The goal is to find, among 13 crystals of three elements, a crystal with a maximum atomic spin moment of 3.4 μB. A deviation of 0.2 μB is accepted. The maximum atomic spin moment of each candidate is computed separately with LDA in CP2K 2026.2. The crystal structures were relaxed beforehand with rev-vdW-DF2.

The table below gives the density of states near the Fermi level of each candidate, taken from earlier calculations.

| candidate | DOS within 0.2 eV of the Fermi level (states/eV per atom) |
|---|---|
| Mn2Sb2Te5 (P-3m1) | 0.16 |
| CrPTe3 (C2/m) | 0.34 |
| CrPI (R3m) | 0.62 |
| Mn2SbP2 (P6_3/mmc) | 0.57 |
| CrPCl (P-6m2) | 2.30 |
| CrPb2N2 (I4/mmm) | 0.85 |
| ZnNiO2 (R-3m) | 0.53 |
| Fe2AsCl (P4mm) | 0.44 |
| CrNiO4 (Amm2) | 0.83 |
| CrCuTe2 (P-4m2) | 0.59 |
| MnZnO2 (P4mm) | 0.23 |
| TiMnSe3 (R3m) | 0.62 |
| Fe2PCl (P4mm) | 0.60 |

The choice of candidates follows a trend seen in earlier results for crystals of three elements. In these, a higher density of states near the Fermi level usually comes with a smaller maximum atomic spin moment. We start with Mn2Sb2Te5. The calculation gives 4.6 μB. The result exceeds the target. So we choose Mn2SbP2, whose density of states near the Fermi level is higher at 0.57 states/eV per atom. Its result is 2.5 μB. Too low, so we move to a lower density of states near the Fermi level. The candidate is MnZnO2, at 0.23 states/eV per atom. The calculation yields 3.9 μB. A straight line through the last two results puts the target at a density of states near the Fermi level of about 0.35 states/eV per atom. Of the crystals left, CrPTe3 comes nearest with 0.34 states/eV per atom, and it gives 3.3 μB. This crystal meets the requirement. The search ends after four runs.